The pressure is varied for SrCaRu2O6 (I-42m). The aim is a mean nearest-neighbour distance of 2.0734 Å, with a tolerance of 0.0020 Å. UPET 0.3.1 computes each run with PET-OMat-S. The available settings are 0, 4, 8 and 12 GPa. No others can be used.

The search begins at 0 GPa. This gives 2.0891 Å. The value so far is too high. We know that pressure usually brings the atoms closer together. The next setting is therefore 8 GPa. It gives 2.0613 Å.

A straight line through the last two runs reaches the target at about 4.5 GPa. The nearest available setting is 4 GPa. It gives 2.0745 Å. The target of 2.0734 Å is met within the tolerance. The search stops here.

Each run described above appears once in the next table. The rows follow the order of the calculations.

```
pressure (GPa)	mean nearest-neighbour distance (Å)
0	2.0891
8	2.0613
4	2.0745
```